Mean nearest-neighbour distance among crystals that contain platinum

Search among 13 crystals that contain platinum for a mean nearest-neighbour distance of 2.6603 Å, within 0.0100 Å. Each mean nearest-neighbour distance is calculated separately, with EAM in LAMMPS 22 Jul 2025.

For each candidate the mean atomic mass is available in advance:

| candidate | structure | mean atomic mass (u) |
|---|---|---|
| Au3Pt | Cu3Au type | 196.5 |
| Cu2Pt | Immm | 107.4 |
| Fe2Co7Pt | P3m1 | 71.9 |
| FeNi2Pt | P4/mmm | 92.1 |
| Al4NiPt | I422 | 60.3 |
| FeCoNi2PdPt3 | Pmm2 | 115.5 |
| Fe2Ni8PdPt | Pm | 73.6 |
| Fe4CoPt5 | P4/mmm | 125.8 |
| TaPt3 | Pmmn | 191.5 |
| Fe2Ni9Pt | P-3m1 | 69.6 |
| CoNiPt2 | Cmmm | 126.9 |
| AuPt | P4/nmm | 196.0 |
| AuPt | CsCl type | 196.0 |

Earlier data on crystals that contain platinum help here. Those with a higher mean atomic mass tend to have a larger mean nearest-neighbour distance. So the mean atomic mass points to the next candidate.

Start with Fe2Co7Pt. Result: 2.4983 Å. The result is below the target. So the next pick is CoNiPt2, with a higher mean atomic mass of 126.9 u. It gives 2.6033 Å. The value falls short. The choice moves to a higher mean atomic mass: TaPt3, at 191.5 u. It gives 2.7243 Å. After three runs, no crystal was found. The wanted crystal should have a mean atomic mass from 126.9 u to 191.5 u. This follows from the results and from the rule that guided the search. None of the remaining candidates falls in that window. The nearest value came from CoNiPt2: 2.6033 Å.